Which of 9 crystals that contain gallium reaches a minimum direct gap of 0.939 eV within 0.060 eV? I address this with LDA calculations in GPAW, one candidate after another. For each candidate, earlier calculations provide the formation energy, which I list below.

| candidate | formation energy (eV/atom) |
|---|---|
| Al2GaInN4 (P3m1) | -0.9985 |
| Al2GaP3 (I-4m2) | -0.5350 |
| AlGa2SbP2 (I-4m2) | -0.3245 |
| Ga2Te3 (Cc) | -0.2673 |
| LiGaTe2 (I-42d) | -0.5920 |
| GaInAg2Te4 (I-4) | -0.2179 |
| GaBAsN (P-6m2) | 0.1342 |
| Ga3Sb2P (Imm2) | -0.1913 |
| LiGaSe2 (I-42d) | -0.8913 |

In earlier results for crystals that contain gallium, candidates with a higher formation energy mostly showed a smaller minimum direct gap. I choose the next candidate accordingly. LiGaSe2 is calculated first and gives 2.129 eV. Since the value is too high, the next candidate should have a higher formation energy. I take GaInAg2Te4 (-0.2179 eV/atom), which yields 0.191 eV. A linear estimate from the last two points gives a formation energy of about -0.4778 eV/atom. I therefore calculate Al2GaP3, with -0.5350 eV/atom the closest remaining, and get 1.704 eV. A straight line through the last two results puts the target at a formation energy of about -0.3747 eV/atom. Of the remaining candidates, AlGa2SbP2 (-0.3245 eV/atom) comes closest and gives 0.554 eV. I conclude the search after four runs without finding the wanted crystal. The search rule, together with the computed values, places the required formation energy between -0.5350 eV/atom and -0.3245 eV/atom, and none of the candidates not yet tried lies there. Of all results, the value for AlGa2SbP2, 0.554 eV, came closest.